Sifting through crystals of space group I4/mcm in pursuit of a given volume per atom

We look for a crystal with a volume per atom of 13.5 Å³, within 0.5 Å³, among 13 crystals of space group I4/mcm, calculating one candidate after another with PBE+U in VASP 6.6.1. The table below gives the mean atomic mass, already known, for each of the candidates.

\begin{tabular}{lr}
\hline
candidate & mean atomic mass (u) \\
\hline
Ba3CrO5 & 60 \\
SrFe2B2O6 & 29 \\
BaMn2B2O6 & 33 \\
GdNi9Ge4 & 70 \\
Ba3NiO4F & 62 \\
EuTl4Te3 & 169 \\
CoNiF4 & 32 \\
SrGd2ZnSe5 & 96 \\
SrLa2NiO5 & 56 \\
Ca3CoO4F & 29 \\
SrNi2B2O6 & 29 \\
EuCu9Sn4 & 86 \\
BaNi2B2O6 & 34 \\
\hline
\end{tabular}

The choice is guided by what earlier results show for crystals of space group I4/mcm: those with a higher mean atomic mass mostly also have a larger volume per atom.

1. We start with SrGd2ZnSe5, which gives 25.5 Å³.
2. The last result is too high. Going to a lower mean atomic mass means SrFe2B2O6, with 29 u, and its result is 13.5 Å³.

That settles it: this is the crystal that meets the target of 13.5 Å³.